Target: a volume per atom of 22.41 Å³ for AlAs (zinc blende), within 0.06 Å³. The setting varied is biaxial strain in the (110) plane, and each run uses PET-OMAD-S in UPET 0.3.1. The choice of setting is confined to -4.5, -3, -1.5 and 0 %.

A first run at 0 % yields 22.90 Å³. With the result too high and given that stretching a crystal usually gives it more volume, the search moves to -3 %: 22.01 Å³. A linear estimate from the last two runs puts the target near -1.7 %. The closest setting available, -1.5 %, gives 22.44 Å³. The result is close enough to the target, and no further runs are needed.